The aim is to find, among 9 crystals that contain magnesium, one with a band gap of 0.38 eV within 0.02 eV. Candidates are calculated one at a time with optB88-vdW in VASP. Structural relaxation had been carried out earlier with PBEsol, not with the method of these calculations.

The following table lists the mean atomic mass of each candidate, which is already known.

```
candidate,mean atomic mass (u)
LaMg2 (cubic Laves),63
MgPb7S8 (P2/m),108
MgZn2Cd2O5 (Cm),46
MgZnO2 (R-3m),30
Mg5Zn3Se8 (R3m),59
MgCoHg2O4 (Cm),69
MgCd2CoO4 (Cm),47
MgCu2SnS4 (I-4),50
MgZnAgGe (F-43m),68
```

The choice is guided by earlier results for crystals that contain magnesium: in these, a higher mean atomic mass mostly accompanies a smaller band gap. For the first candidate, MgPb7S8, the band gap is found to be 0.28 eV. As the value is below the target, MgCoHg2O4 is tried next, having a lower mean atomic mass (69 u). It yields 0.00 eV. The result for MgCoHg2O4 moved away from the target, contrary to the rule of thumb. The mean atomic mass therefore does not decide the matter alone. The search continues. Since the result is too low, Mg5Zn3Se8 is chosen next for its lower mean atomic mass of 59 u. The result is 0.19 eV. A linear estimate places the target at a mean atomic mass of about 49 u. Among the remaining candidates, MgCu2SnS4 is nearest with 50 u, and its result is 0.38 eV. This crystal is the one sought, and the search ends here.